The question here concerns CaTiO3 (cubic perovskite): for what pressure is its volume per atom equal to 11.494 Å³, within 0.040 Å³? I address it with MACE-MPA-0, as implemented in MACE 0.3.16. The available data are limited to the settings 0, 4, 8, 12 and 16 GPa.

The run at 0 GPa, with which I began, gives 11.761 Å³.

It is known that pressure lowers the volume per atom. With the current value too high, this points me towards 4 GPa, where the result is 11.513 Å³.

This lies within the tolerance of the target, so I end the search here, after two runs.